The question here is at which strain along [0001] under uniaxial stress the transverse strain of Sc4AlN5 (R-3m) reaches −0.21 %, to within 0.04 %. We answer it with PET-MAD-S 1.6 calculations in UPET. The runs are restricted to -2.4, -1.2, +1.2 and +2.4 %. No other settings can be used.

Starting at +2.4 %, the result is −0.34 %.

The value so far is too low. Since a crystal that is stretched in one direction usually shrinks across it, the next run moves to −1.2 %, which gives 0.19 %.

The linear estimate based on the last two results is about +1.5 %, so the next run is at +1.2 %, the nearest available setting. It gives −0.18 %.

This meets the target of −0.21 % within the tolerance, so no further runs are needed.

For reference, all runs are set out here in chronological order.

```
strain (%)  transverse strain (%)
2.4                         −0.34
−1.2                         0.19
1.2                         −0.18
```